Which of 10 crystals of four elements has a longitudinal speed of sound of 5.389 km/s, within 0.100 km/s? The longitudinal speed of sound is calculated with PBE+D3(BJ) in the unnamed code, one candidate at a time. For each candidate, the mean atomic mass is known in advance:

\begin{tabular}{lr}
\hline
candidate & mean atomic mass (u) \\
\hline
Ba2LaNbO6 (C2/m) & 60.25 \\
Al2PBrCl2 (P2/m) & 39.29 \\
YBiS2O (P4/nmm) & 75.60 \\
Mg2SiSnO6 (R3) & 29.14 \\
Ba2ScNbO6 (Fm-3m) & 50.85 \\
Li3AgAuH5 (Imm2) & 33.07 \\
ZnCdSn2O6 (R3) & 51.12 \\
SrHgPBr (Pmm2) & 99.77 \\
ZrHf2Te2S4 (C2/m) & 92.40 \\
CdBiBrO2 (P2\_1/m) & 86.66 \\
\hline
\end{tabular}

For crystals of four elements, earlier results link the mean atomic mass to the longitudinal speed of sound: where the mean atomic mass is higher, the longitudinal speed of sound is mostly lower. The choice of candidates follows this.

CdBiBrO2 comes first and gives a longitudinal speed of sound of 3.097 km/s.

With the value too low, the next candidate is Ba2ScNbO6, with a lower mean atomic mass (50.85 u). It yields 6.798 km/s.

A linear estimate from the last two results gives a mean atomic mass of about 64.48 u. Of the remaining candidates, Ba2LaNbO6 (60.25 u) is closest. It yields 5.397 km/s.

This crystal meets the target of 5.389 km/s, so the search stops here.